Using SevenNet with SevenNet-0, runs at several values of the strain along [001] under uniaxial stress are made until the density of ZrHfTa3NbC6 (Cm) is within 0.006 g/cm³ of 11.505 g/cm³. Runs are available only at the following settings: 0, +0.75, +1.5 and +2.25 %.

The first run, at 0 %, gives 11.516 g/cm³.

At this point the value is too high. We know that stretching a crystal usually lowers its density. Following that, the next choice is +0.75 %, and the result is 11.486 g/cm³. Between 0 % and +0.75 % there is no available setting, and neither of them comes within the tolerance of the target. The target, 11.505 g/cm³, still lies between their two results. The closer of the pair is 0 %, at 11.516 g/cm³, and a straight-line estimate places the target at about +0.27 %.